Aim: find the biaxial strain in the (0001) plane at which the minimum direct gap of NaLiS2 (P6_3/mmc) reaches 0.85 eV, within 0.02 eV. Calculations with WC in SIESTA 5.4.2 answer this. Calculations can be done at -3, -1.5, 0, +1.5 and +3 % and at no other setting.

Run 1 is at +3 %. It gives 1.04 eV. The value from the first run is too high. That run used an extreme setting, so only one direction is left. We take +1.5 % next. The result is 0.95 eV. A straight line through the last two runs reaches the target at about -0.2 %. The nearest available setting is 0 %. It gives 0.84 eV. This matches 0.85 eV within the tolerance. The search stops after three runs.